To find the pressure that gives Ge (diamond) a mean nearest-neighbour distance of 2.44 Å within 0.01 Å, I ran r2SCAN calculations in VASP. The setup allows runs at 0, 2, 4 and 8 GPa and at no other settings.

The first run, at 0 GPa, gives 2.46 Å. The value so far is too high. Since pressure usually brings the atoms closer together, the next run was 2 GPa, which gave 2.44 Å. That is close enough to 2.44 Å, so no further runs are needed.